Among 8 crystals of three elements, one with a maximum zone-centre phonon frequency without LO shift of 629.35 cm⁻¹ (tolerance 20.00 cm⁻¹) is wanted. Candidates are calculated singly with PET-OMAD-S in UPET.

Known values of bulk modulus from earlier calculations are collected here for all candidates.

| candidate | structure | bulk modulus (GPa) |
|---|---|---|
| ZrTiN2 | R-3m | 242.5 |
| HfTaC | R3m | 167.5 |
| HgZnTe2 | P3m1 | 43.2 |
| HfTaC2 | Cm | 269.1 |
| Al4SbAs3 | P-43m | 62.1 |
| CdAgSb | half-Heusler | 67.5 |
| Al6Sb5As | Pm | 53.5 |
| Li3GaIn | R3m | 35.4 |

Among crystals of three elements, a higher bulk modulus has mostly gone with a higher maximum zone-centre phonon frequency without LO shift in earlier results. The search uses this to pick candidates.

1. Starting with Li3GaIn, we obtain a maximum zone-centre phonon frequency without LO shift of 368.21 cm⁻¹.
2. Since the value is too low, we choose HfTaC, whose bulk modulus is higher at 167.5 GPa. The result is 629.69 cm⁻¹.

This is the crystal the search was looking for.